## Matching a desired shear modulus across crystals of space group P-43m that contain carbon

Calculations with the unnamed plane-wave code at the PBE level were carried out candidate by candidate to find which of 8 crystals of space group P-43m that contain carbon has a shear modulus of 196 GPa within 5 GPa. The following table collects the mean nearest-neighbour distances of the candidates, which are known from earlier calculations.

| candidate | mean nearest-neighbour distance (Å) |
|---|---|
| SnC7 | 1.72 |
| GeSn4C3 | 2.30 |
| Ge7C | 2.26 |
| Si7C | 2.14 |
| Ge5C3 | 2.10 |
| Ge3C5 | 1.78 |
| SiSn3C4 | 2.03 |
| GePb4C3 | 2.42 |

In earlier results for crystals of space group P-43m that contain carbon, crystals with a larger mean nearest-neighbour distance mostly had a lower shear modulus, which guides the selection here. Calculated first, SiSn3C4 has a shear modulus of 100 GPa. The value lies below the target, and the next candidate, SnC7, has a smaller mean nearest-neighbour distance of 1.72 Å. It yields 193 GPa. With this result, the search has found the crystal it was looking for, after two runs.